Target Debye temperature: a search through crystals of four elements

Target: a Debye temperature of 692.0 K, within 10.0 K. Candidates: 9 crystals of four elements. Each is calculated in turn with MACE-MPA-0 in MACE 0.3.16.

For each candidate, the volume per atom was calculated earlier. The table below collects these values.

```
candidate,structure,volume per atom (Å³)
Al2NiCuRu2,P4mm,12.912
AlCd2AgTe4,Amm2,34.426
Al2GaSb2As,Cm,27.497
Mg2SiSnP4,I-4,23.167
Hf2FeCuO6,R3,11.946
Mg4SiGeO8,C2/m,10.354
Sr3HfTi2O9,P-3m1,12.886
VMnAsP,P3m1,13.844
LuBi2ClO4,P4/mmm,16.864
```

Earlier results for crystals of four elements show a trend. Those with a larger volume per atom mostly have a lower Debye temperature. This guides the choice of candidates.

The search starts with Mg2SiSnP4. The calculated Debye temperature is 370.9 K. Since the value is too low, Mg4SiGeO8 follows. Its volume per atom of 10.354 Å³ is smaller. The calculation gives 697.4 K. This crystal is the one sought. The search ends after two runs.